The aim is a volume per atom of 13.64 Å³ for BaTa2PbO6 (P4/mmm), within 0.04 Å³. The biaxial strain in the (001) plane required is searched for with r2SCAN in VASP. No settings other than -2, -1, 0, +1 and +2 % were considered in the runs.

At -2 %, the first run yields 13.19 Å³. It is known that stretching a crystal usually gives it more volume. As the current value is too low, 0 % is run next and gives 13.56 Å³. The setting is moved on in the same direction to +1 %, as the last step was too short. The result is 13.74 Å³. Neither 0 % nor +1 %, adjacent among the available settings, gives a result within the tolerance, although the target of 13.64 Å³ lies between them. The closest result, 13.56 Å³, is obtained for 0 %. The target would be reached at about +0.4 % on a linear estimate.